Here the target is a formation energy of −0.6736 eV/atom for Li3TlTe3 (Pm-3m), within 0.0100 eV/atom, and the quantity we vary is the share of Te replaced by Se. Calculations are done with PET-MAD-S 1.6 in UPET 0.3.1. Keep in mind that calculations are available only at 0, 33.3, 66.7 and 100 %, so the answer has to be one of these settings.

At 66.7 %, the first calculation yields −0.7437 eV/atom. This is too low, and one run does not tell us which way to go. A second run at 0 % gives −0.6301 eV/atom. A linear estimate from the last two points puts the target near 26 %. We take the closest setting, 33.3 %, and obtain −0.6769 eV/atom. This meets the target of −0.6736 eV/atom within the tolerance, so no further runs are needed.